Among 8 crystals that contain silicon, one with a Young's modulus of 135.7 GPa, within 6.0 GPa, was sought by calculating candidates in sequence with UPET and PET-OMat-S.

The volume per atom of each candidate is known from earlier calculations and is listed in the following table.

```
candidate    structure  volume per atom (Å³)
Cr3Si            Fm-3m                  11.8
Fe6Si3SnPb2       P3m1                  15.7
Ag3SiP7         P2_1/m                  19.1
TiCo2MoSi2      P2_1/m                  12.8
NbPdW2Si5           Cm                  14.5
Si11Sn              C2                  21.4
Co2NiPdSi4          P1                  11.9
SiGeSn2S8           C2                  27.0
```

In earlier results for crystals that contain silicon, those with a larger volume per atom mostly had a lower Young's modulus. I relied on this when choosing the next candidate.

I began with Co2NiPdSi4, which gave 174.8 GPa. To bring the value down, I chose NbPdW2Si5, whose volume per atom is larger at 14.5 Å³. Its result was 195.3 GPa. With NbPdW2Si5, the value moved away from the target instead of toward it, so the volume per atom cannot be the only factor. To bring the value down, I chose Ag3SiP7, whose volume per atom is larger at 19.1 Å³. Its result was 86.8 GPa. From the last two results, a linear estimate pointed to a volume per atom of about 17.0 Å³. Among the remaining candidates, Fe6Si3SnPb2 was closest, with 15.7 Å³, and its result was 138.5 GPa. Its value matches the target of 135.7 GPa within the tolerance, so this is the crystal I was looking for.